Selection among crystals that contain phosphorus by minimum direct gap

Problem: from 9 crystals that contain phosphorus, find a crystal with a minimum direct gap of 0.73 eV (tolerance 0.06 eV). The minimum direct gap is computed with PW91 in VASP 6.6.1 for one candidate at a time. The crystal structures were relaxed beforehand with PBEsol.

The search is guided by the mean atomic mass, which is known for all candidates:

| candidate | structure | mean atomic mass (u) |
|---|---|---|
| AlIn2P3 | Imm2 | 58 |
| CaIn2P2 | P6_3/mmc | 66 |
| Na4TiP2O9 | Cmme | 22 |
| Al6SbAs3P2 | P31m | 48 |
| Al2Ga4AsP5 | Pmm2 | 47 |
| In3AsP2 | P3m1 | 80 |
| LiAgP2S6 | C2 | 37 |
| Al2AsP | R3m | 40 |
| GaAlP2 | R3m | 40 |

For crystals that contain phosphorus, earlier results suggest that a higher mean atomic mass usually comes with a smaller minimum direct gap, so the choice follows that trend.

The calculation for LiAgP2S6, the first candidate, gives a minimum direct gap of 1.54 eV.

The result is above the target. The next candidate should have a higher mean atomic mass, and AlIn2P3 (mean atomic mass 58 u) gives 1.38 eV.

The last value is too high. Choosing a higher mean atomic mass leads to CaIn2P2, with a mean atomic mass of 66 u, which gives 0.70 eV.

This crystal is the one sought, and the search ends.